The question was which of 14 crystals that contain aluminium would give a formation energy of 0.26 eV/atom, with a tolerance of 0.04 eV/atom. Candidates were calculated one after the other with PBE in VASP 6.6.1. For all candidates, the mean atomic mass was available in advance, as listed in the following table.

```
candidate       structure  mean atomic mass (u)
V3Al2Mo3             Pmm2                    62
Ta2VAl9              Fmmm                    55
Al3CuRh             P-3m1                    49
AlGa4N5               R3m                    38
Al4CoAgRu2           R-3m                    60
ScAlGa4In2O12          P1                    39
Ba7V6Al7            P-3m1                    73
Y3ScAl6In2N12        P31m                    36
MnAl5Cu4             Imma                    44
Al3Ga2As3N2           R3m                    47
Ti3Nb3Al2C4          P3m1                    44
AlIn5As6             Immm                    88
Al2CoNi              Pmm2                    43
AlH3Se3        P2_12_12_1                    38
```

Previous results for crystals that contain aluminium pointed to a higher formation energy in those with a higher mean atomic mass, and this served as the guide for the search.

The search began with Al3Ga2As3N2. Its formation energy was calculated as −0.27 eV/atom.

The value fell short of the target, so the search turned to a crystal with a higher mean atomic mass, V3Al2Mo3 at 62 u. The result was −0.12 eV/atom.

The result was below the target, and we moved to a higher mean atomic mass with Ba7V6Al7 (73 u), which gave 0.26 eV/atom.

With this result close enough to 0.26 eV/atom, the search among the crystals was complete.